## Mean nearest-neighbour distance of GaAlN2 (Cm) as a function of biaxial strain in the (100) plane

The question addressed is at which biaxial strain in the (100) plane the mean nearest-neighbour distance of GaAlN2 (Cm) comes to 1.932 Å, within 0.002 Å. It is answered with PET-OMat-S calculations in UPET 0.3.1. Runs are restricted to -2, -1, 0, +1 and +2 %.

The first run, at −1 %, gives 1.909 Å. The value obtained so far is too low. Since stretching a crystal usually moves its atoms apart, +1 % was run next, and 1.925 Å was obtained. A straight line through the last two runs reaches the target at about +1.9 %. The nearest available setting, +2 %, gives 1.933 Å. With this, 1.932 Å is reached within the tolerance, and no further setting is tried.